**Screening films with (010) faces that contain arsenic for a target ionisation energy**

The candidates are 10 films with (010) faces that contain arsenic. The goal is an ionisation energy of 4.82 eV, within 0.03 eV. Each candidate is calculated separately with PBEsol in GPAW. Earlier calculations give the mean nearest-neighbour distance for every candidate. They are listed below.

```
candidate         crystal structure    film  mean nearest-neighbour distance (Å)
CuAsS(010)                     Pnma   5.6 Å                               2.1979
In3Sb2As(010)                  Imm2   6.8 Å                               2.7113
Al2In3As2P3(010)                 Cm   8.2 Å                               2.4249
AlGa4As5(010)                    Cm   8.1 Å                               2.4470
Al2Ga3Sb4As(010)                 Cm   4.3 Å                               2.5393
Ga3InAs4(010)                    Cm   4.1 Å                               2.4343
BaGa2As2(010)                P2_1/c   9.9 Å                               2.5742
Ga3SbAs2(010)                  Imm2  18.5 Å                               2.4917
GaIn3Sb2As2(010)                 Cm   6.6 Å                               2.5979
Ga2In2SbAs3(010)                 Cm   8.5 Å                               2.5252
```

Among films with (010) faces that contain arsenic, a larger mean nearest-neighbour distance mostly goes with a lower ionisation energy. The search uses this to choose the next candidate. AlGa4As5(010) is calculated first. It gives 5.08 eV. Since the value is too high, the next crystal needs a larger mean nearest-neighbour distance. Ga2In2SbAs3(010) has a mean nearest-neighbour distance of 2.5252 Å. Its calculated value is 4.84 eV. This is the crystal the search was looking for. It was found after two runs.